### Finding the pressure that gives MgH2 (rutile) a target mean nearest-neighbour distance

The aim of this search is to find the pressure at which the mean nearest-neighbour distance of MgH2 (rutile) reaches 1.887 Å, within 0.006 Å. Each run is a PW91 calculation in VASP. Only the settings 0, 2.5, 5 and 7.5 GPa can be computed.

The search starts at 7.5 GPa, where the result is 1.846 Å. So far the value is too low. It is known that pressure usually brings the atoms closer together, and this points to 5 GPa as the next setting. The run there returns 1.871 Å. The last two results define a straight line that reaches the target at about 3.4 GPa. Since the closest setting available is 2.5 GPa, the next run uses it and gives 1.901 Å. Since 2.5 GPa and 5 GPa are neighbours among the available settings and their results bracket 1.887 Å without either being within the tolerance, no setting satisfies the search. The best available is 2.5 GPa, at 1.901 Å. Linear interpolation gives about 3.7 GPa for the target.